The target is a strain normal to the plane of 1.206 % for Nb4N3 (I4/mmm), within 0.100 %, and the setting to be found is the biaxial strain in the (110) plane. All runs use PBE in VASP. Runs are possible at -1.5, -0.75, +0.75 and +1.5 % and at no other setting.

A first run at +0.75 % gives -0.564 %. The value so far is too low. Since a crystal that is stretched in a plane usually gets thinner across it, the next run moves to -1.5 %, which gives 1.208 %. That is within the accepted range of the target, so the search finishes here.